Adjustment of strain along [111] under uniaxial stress toward a set transverse strain for Si3N4 (I-43d)

The transverse strain of Si3N4 (I-43d) was to be brought to 0.178 %, within 0.040 %, by choosing the strain along [111] under uniaxial stress. Each run used LDA in VASP. Runs were possible only at -2, -1, +1 and +2 %.

Run 1 was made at +2 % and gave -0.363 %. It is known that a crystal that is stretched in one direction usually shrinks across it. Because the current value was too low, -1 % was chosen next. It gave 0.186 %. This was close enough to 0.178 % to end the search. In total it took two runs.